Task: find the biaxial strain in the (001) plane at which the in-plane stress of Al2Ga2As3P (P-4m2) reaches -1.36 GPa, within 0.10 GPa. Calculations with r2SCAN in the unnamed code. Runs are available only at -1, -0.5, +0.5 and +1 %.

At +1 %: 1.25 GPa. +0.5 % was chosen next because more stretching needs more tensile stress and the value so far is too high. It gives 0.65 GPa. A line through the last two results gives about -1.18 %. Nearest setting is -1 %, result -1.29 GPa. The result is close enough to -1.36 GPa. Search ends.

Run list, in order of execution:

| strain (%) | in-plane stress (GPa) |
|---|---|
| 1 | 1.25 |
| 0.5 | 0.65 |
| -1 | -1.29 |